A change in volume per atom of -1.3 %, within 0.2 %, is the target for a search among 11 point defects in crystals that contain yttrium. Each candidate is calculated in turn with PET-OMAD-S+D3(BJ) in UPET.

Values of distance to the site's neighbours from earlier calculations are available for all candidates. They are given below.

```
candidate  crystal structure                                             defect  mean distance to neighbours (Å)
YPtSb           half-Heusler                                           12.5% Ge                             2.74
YN                 rock salt                         Hf-doped, cell of 32 atoms                             2.28
YGa3N4                  P3m1                         Si-doped, cell of 32 atoms                             1.81
YScInN3                 I4mm                                            16.7% O                             2.33
YBiTe3                   R3m  8.33% I, +0.8% biaxial strain in the (0001) plane                             3.30
Y3Sc2InN6               P3m1                         Hf-doped, cell of 36 atoms                             2.22
YSc2AlN4                C2/m      25% Zr, +1% biaxial strain in the (100) plane                             2.25
YScGaN3                 P3m1                                           16.7% Ge                             2.11
Y2AlGaN4                P2/m                         Pb-doped, cell of 32 atoms                             2.29
YSc5GaN7                  Cm                                            7.14% S                             2.40
Y2O3                   P-3m1                         Sc-doped, cell of 45 atoms                             2.30
```

A trend is known from earlier results for point defects in crystals that contain yttrium: a larger distance to the site's neighbours mostly goes with a larger change in volume per atom. It is applied here to guide the choice. The search starts with Pb-doped Y2AlGaN4, which gives 2.9 %. A smaller distance to the site's neighbours is sought because the last value is too high. The candidate Si-doped YGa3N4 (1.81 Å) is taken and gives -1.2 %. This crystal is therefore the one sought, and the search ends after two runs.